The question here is which of 11 crystals of space group P6_3/mmc has a minimum direct gap of 3.32 eV, within 0.09 eV. The minimum direct gap is calculated with PBEsol in ABINIT 10.8.3, one candidate at a time. The table below lists the mean nearest-neighbour distance of each candidate, taken from earlier calculations.

| candidate | mean nearest-neighbour distance (Å) |
|---|---|
| NaS | 2.516 |
| Li3P | 2.458 |
| AlCuS2 | 2.192 |
| ScAlO3 | 1.994 |
| K3Sb | 3.509 |
| YAgO2 | 2.091 |
| Si | 2.347 |
| LiNbO2 | 2.112 |
| GaAgO2 | 2.017 |
| K3Mo2ClO7 | 2.118 |
| Zn2Al2O5 | 1.915 |

In earlier results for crystals of space group P6_3/mmc, the mean nearest-neighbour distance and the minimum direct gap mostly move in opposite directions, those with a larger mean nearest-neighbour distance having a smaller minimum direct gap. We follow this trend in choosing.

Starting with K3Sb, we obtain 0.45 eV. Being below the target, this points to a smaller mean nearest-neighbour distance, so we try K3Mo2ClO7 at 2.118 Å. It yields 3.32 eV. This crystal is the one we were looking for, found after two runs.